The task is to find which of 11 crystals that contain antimony has a density of 3.8 g/cm³, within 0.1 g/cm³. The density is calculated for one candidate at a time with PBEsol in VASP.

Already known for every candidate is the mean atomic mass, listed here:

| candidate | structure | mean atomic mass (u) |
|---|---|---|
| AlInSbAs | P3m1 | 85 |
| Ga3SbAs4 | P3m1 | 79 |
| ScGaSb2 | P3m1 | 90 |
| NaBeSb | P6_3/mmc | 51 |
| AlIn2Sb2P5 | Cm | 66 |
| Ga4InSb3N2 | R3m | 79 |
| CdSnSbBr | Pmmn | 108 |
| Ga3B2Sb5 | R3m | 84 |
| GeBiSbSe4 | I-4m2 | 103 |
| LiSbS3 | R3c | 45 |
| Al2Ga2SbAs2P | Cm | 62 |

Among crystals that contain antimony, a higher mean atomic mass mostly goes with a higher density, according to earlier results. This guides the choice of candidates.

The first run, for ScGaSb2, yields a density of 4.7 g/cm³. With the value too high, AlIn2Sb2P5 follows, with a lower mean atomic mass of 66 u. It yields 4.4 g/cm³. The result lies above the target. Next is NaBeSb, whose mean atomic mass of 51 u is lower, and the calculation gives 3.8 g/cm³. This crystal is the one that was looked for, and the search ends after three runs.